The search is among 14 crystals that contain silicon. The target is a density of 3.0 g/cm³, within 0.2 g/cm³. Calculations are made singly, with SevenNet-l3i5 in SevenNet.

Known values of mean atomic mass are given for all candidates in the following table.

| candidate | mean atomic mass (u) |
|---|---|
| Si4GeC3 (P1) | 27.63 |
| Ta2VSi6 (C222) | 64.59 |
| LuSiO (R-3m) | 73.02 |
| Zn2SiO4 (I4/mmm) | 31.83 |
| NbMoSiC (R3m) | 57.24 |
| V2GaAg4Si (R-3m) | 78.90 |
| SiC (Cmc2_1) | 20.05 |
| FeNi2Si (Heusler) | 50.33 |
| CdSiO3 (Pmn2_1) | 37.70 |
| SiGeSn2O8 (P2/m) | 38.84 |
| ZrSi7C8 (R3m) | 23.99 |
| WMo3Si8 (Immm) | 58.03 |
| Ni3IrSi3Ge (Pm) | 65.65 |
| TiCoNiSi6 (Imm2) | 37.11 |

For crystals that contain silicon, earlier results indicate that mean atomic mass and density mostly rise together. The candidates are chosen with this in mind.

1. The first candidate is TiCoNiSi6. Its density comes out as 4.4 g/cm³.
2. Too high a value is found. Next comes ZrSi7C8, whose mean atomic mass is lower, at 23.99 u. The result is 3.6 g/cm³.
3. This is too high. So a crystal with a lower mean atomic mass is taken next: SiC, with 20.05 u. It gives 3.1 g/cm³.

With this crystal, the search is complete after three runs.